We seek the pressure at which Sr4ZrTi3O12 (Pmmm) has a mean nearest-neighbour distance of 2.083 Å, to within 0.001 Å. The answer comes from PBEsol calculations run in VASP. No settings other than 0, 2, 4 and 6 GPa can be run.

Starting at 0 GPa, the calculation returns 2.103 Å.

So far the value is too high. The relevant fact is that pressure usually brings the atoms closer together. Accordingly, 4 GPa is tried next. Its result is 2.089 Å.

A straight line through the last two runs reaches the target at about 5.7 GPa. The nearest available setting is 6 GPa, which gives 2.083 Å.

This lies within the tolerance of the target, and the search ends.